At which biaxial strain in its plane does the minimum direct gap of Sn2TeSe (single layer) come to 0.92 eV, within 0.01 eV? This is found out here by a series of calculations with vdW-DF3-opt2, carried out in Quantum ESPRESSO 7.5. A different method, HSE06, had been used to relax the crystal structures before these calculations were made. Calculations can be run only at the following settings: -1, 0, +1 and +2 %.

A value of 1.06 eV is found in the first run, which is made at +2 %. A value that is too high was found at the first setting, which lies at the edge of the available range. All remaining candidates are on one side of it. 0 % is therefore chosen, and the result is 0.93 eV. The difference from the target, 0.92 eV, is now within the tolerance, so the search can be ended.